The task is to find the strain along [1-100] under uniaxial stress at which the mean nearest-neighbour distance of ScGaIn2O6 (R3) reaches 2.0285 Å, within 0.0002 Å. Calculations with PBEsol in Quantum ESPRESSO 7.5 answer this. Calculations are available only at -2, -1, 0, +1 and +2 %.

Run 1 is at +1 % and gives 2.0291 Å. A result that is too high calls for a change of setting. The change is chosen because stretching a crystal usually moves its atoms apart. −1 % is taken next. It yields 2.0242 Å.

The target lies between the results at −1 % and +1 %. The next run is at 0 %, between the two. It gives 2.0286 Å. This value is close enough to the target. The search is complete.